For CdS (wurtzite), we seek the biaxial strain in the (0001) plane at which the density comes to 4.520 g/cm³ within 0.007 g/cm³, using PET-OMat-S calculations in UPET. Calculations are available only at -1.5, -0.75, 0, +0.75 and +1.5 %, so the answer must be chosen from these settings.

At +1.5 %, the starting point, the result is 4.507 g/cm³. It is known that stretching a crystal usually lowers its density. The present value is too low, so the search moves to 0 % and obtains 4.582 g/cm³.

Between 0 % and +1.5 % the value passes the target, so the search continues at +0.75 %, which gives 4.544 g/cm³. No available setting meets the target. The results for +0.75 % and +1.5 %, which are neighbouring settings, bracket 4.520 g/cm³, but neither lies within the tolerance. The closer is +1.5 %, with 4.507 g/cm³, and a straight line between the two results reaches 4.520 g/cm³ at about +1.24 %.